# Determination of the pressure at which AlBN2 (P3m1) attains a specified volume per atom

The pressure at which the volume per atom of AlBN2 (P3m1) reaches 7.71 Å³, within 0.03 Å³, is sought. It is determined by calculations with MACE-MPA-0 in MACE 0.3.16. Runs are limited to the following settings: 0, 5, 10 and 20 GPa.

A first calculation is made at 0 GPa, with the result 8.25 Å³. A value that is too high has been obtained up to this point. Given that pressure lowers the volume per atom, the next run is made at 5 GPa. The result is 8.10 Å³.

On a straight line through the last two results the target lies near 18.0 GPa. This is approximated by 20 GPa, which gives 7.70 Å³. The result agrees with the target, 7.71 Å³, to within the tolerance. The search is therefore stopped.